At what thickness of a film with (001) faces does the mean nearest-neighbour distance of CdSe2O5 (C2/c) reach 1.761 Å, to within 0.001 Å? This is answered with a series of PET-MAD-S 1.6 calculations in UPET. No intermediate settings are available, as runs are limited to 5.2, 7.8, 10.4 and 13.1 Å.

We start at 10.4 Å, which gives 1.759 Å.

This is too low, and one run does not show which way to go, so a second run is made at 13.1 Å. It gives 1.761 Å.

As this falls within the tolerance, the search is complete after two runs.